There are 11 crystals of space group Cm that contain bromine to choose from. We want one whose effective electron mass is 0.770 mₑ, to within 0.020 mₑ. The effective electron mass is calculated for each candidate in turn, with VASP at the r2SCAN level.

For each candidate, the band gap is known from earlier calculations. The table lists these values.

```
candidate	band gap (eV)
Sr4IBr7	4.671
BaMgBr2F2	4.630
In4Br3Cl	1.311
Mg4IBr7	3.667
Cd2Bi2S4IBr	2.095
Ca4I5Br3	4.033
CsGeBr2Cl	1.623
In4BrCl3	1.368
Cs3Mg3BrCl8	5.469
Ca4IBr7	4.508
CsGeBrCl2	1.693
```

We pick candidates using earlier results for crystals of space group Cm that contain bromine. In that group, band gaps and effective electron masses mostly rise together. For BaMgBr2F2, the first candidate, we get 0.910 mₑ. This is too high. So we pick a crystal with a smaller band gap: Mg4IBr7, at 3.667 eV. It gives 0.310 mₑ. A linear estimate from the last two points suggests a band gap near 4.405 eV. The closest remaining crystal is Ca4IBr7, at 4.508 eV. The result is 0.770 mₑ. This crystal meets the target of 0.770 mₑ within the tolerance. We stop here, after three runs.